Using the unnamed code with r2SCAN, we search for the biaxial strain in the (001) plane giving AlPO4 (I-4) a volume per atom of 15.397 Å³, within 0.050 Å³. Any run has to use one of -2, -1, 0, +1 and +2 %.

Starting at -1 %, the calculation yields 15.130 Å³. Next comes +1 %, chosen because stretching a crystal usually gives it more volume and the value so far is too low. This run gives 15.609 Å³.

Drawing a straight line through the last two points puts the target near +0.1 %. We run the closest available setting, 0 %, and get 15.367 Å³. That is close enough to the target of 15.397 Å³, and the search stops here.

All runs, in the sequence in which they were carried out, are collected here.

| strain (%) | volume per atom (Å³) |
|---|---|
| -1 | 15.130 |
| 1 | 15.609 |
| 0 | 15.367 |